The question is which of 11 crystals of space group R3m has a band gap of 1.744 eV, within 0.070 eV. We calculate the band gap one candidate at a time, with PBE+D3(BJ) in Quantum ESPRESSO 7.5. The crystal structures were relaxed beforehand with PBEsol.

The following table shows the mean atomic mass, which is known for every candidate.

| candidate | mean atomic mass (u) |
|---|---|
| HgCdTe2 | 142.1 |
| In4As3P | 89.4 |
| SiC | 20.0 |
| In3Au2Sb | 143.4 |
| Ga4InSb5 | 100.3 |
| AlGaSbAs | 73.3 |
| KBrO3 | 33.4 |
| GaInN2 | 53.1 |
| Zn3AlInO6 | 39.4 |
| MgZnO2 | 30.4 |
| Ga3In2Sb5 | 104.8 |

Earlier results for crystals of space group R3m show that those with a higher mean atomic mass mostly have a smaller band gap, and this guides the choice. Our first choice is AlGaSbAs. The result is 0.414 eV. The value falls short, so we go to MgZnO2, whose mean atomic mass of 30.4 u is lower. We obtain 1.774 eV. That matches the target of 1.744 eV, so this crystal is the one sought.